## Finding the wanted band gap among crystals that contain germanium

Which of 13 crystals that contain germanium has a band gap of 1.308 eV, within 0.090 eV? We calculate the band gap for one candidate at a time with B3LYP in PySCF. All structures had been relaxed beforehand with PBEsol. Below, the candidates are listed with their known mean atomic mass.

| candidate | structure | mean atomic mass (u) |
|---|---|---|
| Ba3GeS4 | Pm-3m | 76.6 |
| RuGe | P6_3/mmc | 86.8 |
| SiGe | P-3m1 | 50.4 |
| GeC | wurtzite | 42.3 |
| Si3Ge | P3m1 | 39.2 |
| SiGe3 | P3m1 | 61.5 |
| ZnCu2GeS4 | I-42m | 49.2 |
| GeTe | R3m | 100.1 |
| Si5Ge3 | P-43m | 44.8 |
| SiGe | zinc blende | 50.4 |
| GeSiC2 | P-4m2 | 31.2 |
| GeSnTeS | R3m | 87.8 |
| SiGe3 | P-3m1 | 61.5 |

Among crystals that contain germanium, a higher mean atomic mass has mostly gone with a smaller band gap in earlier results. The search uses this to choose candidates.

The first candidate is GeTe. Its band gap comes out as 1.127 eV. The value is too low. GeSnTeS, with a lower mean atomic mass of 87.8 u, comes next and gives 0.925 eV. The result for GeSnTeS moved away from the target, against the rule of thumb. The mean atomic mass is therefore not all that counts, and the search goes on. We need a higher value and therefore a lower mean atomic mass. The next candidate, RuGe (86.8 u), yields 0.000 eV. Against expectation, RuGe moved the result away from the target. The mean atomic mass alone does not decide, and the search continues. We need a higher value and therefore a lower mean atomic mass. The next candidate, SiGe3 (P3m1) (61.5 u), yields 1.250 eV. With this result the target of 1.308 eV is met, and the search among the crystals is complete.